The task is to find the biaxial strain in the (11-20) plane at which AlGaInN3 (P3m1) has a maximum zone-centre phonon frequency without LO shift of 646.51 cm⁻¹, within 2.00 cm⁻¹. The calculations are carried out with PBE in VASP. Calculations can only be run at the following settings: -1.5, -0.75, 0, +0.75 and +1.5 %.

A first run at −0.75 % yields 635.08 cm⁻¹. Since the value is too low and one run cannot indicate the direction, we try 0 % next. This gives 624.96 cm⁻¹. From a straight line through the two most recent points, the target lies near −1.60 %. At −1.5 %, the nearest available setting, the result is 645.44 cm⁻¹. That is within the tolerance, so the search finishes after three runs.